Setting the electronic permittivity of YAl3N4 (Cmmm) by biaxial strain in the (001) plane

For YAl3N4 (Cmmm), we look for the biaxial strain in the (001) plane that brings the electronic permittivity to 6.82, to within 0.02, using PBE calculations in VASP. The available settings are limited to -1.5, 0, +1.5 and +3 %.

The first run, at 0 %, gives 6.93. This is too high, and the right direction is not yet known. At +1.5 %, the second run gives 7.06. A straight line through the last two runs reaches the target at about -1.3 %. The nearest available setting is -1.5 %, which gives 6.83. Close enough to 6.82, so no further runs are needed.